**Finding the strain along [0001] under uniaxial stress that gives GaInAsP (R3m) the wanted maximum zone-centre phonon frequency without LO shift**

For GaInAsP (R3m), we search for the strain along [0001] under uniaxial stress that gives a maximum zone-centre phonon frequency without LO shift of 323 cm⁻¹, within 1 cm⁻¹. Each run uses GFN1-xTB in tblite 0.8.0. Only -0.75, 0, +0.75 and +1.5 % are available as settings for the runs.

We begin with 0 %, which gives 319 cm⁻¹. This is too low, and one run does not show which way to go, so we try +1.5 % next. It gives 309 cm⁻¹. A straight line through the last two runs reaches the target at about -0.60 %. The nearest available setting is -0.75 %, which gives 323 cm⁻¹. This meets the target of 323 cm⁻¹ within the tolerance, which ends the search after three runs.